Runs with PBEsol in VASP are used to find the pressure that brings the lattice parameter a of Sr2HfTiO6 (P4/mmm) to 5.602 Å, within 0.005 Å. The choice is limited to 0, 4, 8 and 12 GPa, since runs are possible only there.

A first run at 0 GPa yields 5.640 Å. The value so far is too high. Since pressure usually shortens the lattice parameters, the next setting is 4 GPa, which gives 5.600 Å.

This meets the target of 5.602 Å within the tolerance after two runs. Between the runs, exactly 5.602 Å corresponds to about 3.80 GPa.